The task is to find the pressure at which CuBr (Pa-3) has a density of 6.32 g/cm³, allowing a deviation of 0.03 g/cm³. To do so, we perform calculations with PET-OMAD-S in UPET 0.3.1. It should be kept in mind that runs are possible at 0, 2, 4 and 6 GPa and at no other settings.

We begin at 4 GPa and obtain 6.50 g/cm³. The current value is too high. From physics we expect the following: pressure raises the density. Following this, we continue with 2 GPa and obtain 6.33 g/cm³. The result meets the target of 6.32 g/cm³ within the tolerance, and no further runs are needed.